### Finding a suitable effective electron mass among crystals that contain magnesium

The question was which of 11 crystals that contain magnesium would reach an effective electron mass of 0.46 mₑ, to within 0.05 mₑ. To answer it, the effective electron mass was calculated for one candidate after another with PBE, using CP2K 2026.2. The crystal structures used here had been relaxed beforehand with PBEsol.

From earlier calculations, the minimum direct gap of every candidate was already known. These values are listed below.

```
candidate           minimum direct gap (eV)
MgZn5Se6 (R3)                         1.483
MgSc2S4 (spinel)                      1.472
MgSc2O4 (spinel)                      3.939
Mg2TiSiO6 (R3)                        3.517
Mg3CdO4 (Pm)                          1.730
MgZn6O7 (C2/m)                        1.240
Mg2SiGeN4 (Pc)                        3.713
SrMgHfPbO6 (Pmm2)                     2.040
MgZr2O5 (Cmcm)                        4.590
MgCdSn2O6 (Pmn2_1)                    1.544
Mg4ZnO5 (C2/m)                        3.822
```

Earlier results for crystals that contain magnesium showed that those with a larger minimum direct gap mostly had a larger effective electron mass, and this was used to guide the choice of candidates.

For the first candidate, Mg3CdO4, the effective electron mass was 0.29 mₑ. To bring the value up, a candidate with a larger minimum direct gap was needed. The choice was Mg2TiSiO6, at 3.517 eV, and its result was 2.16 mₑ. A linear estimate from the last two results placed the target at a minimum direct gap of about 1.892 eV. The nearest candidate left was SrMgHfPbO6 (2.040 eV), which gave 0.45 mₑ. This was the crystal that was being looked for, so the search ended.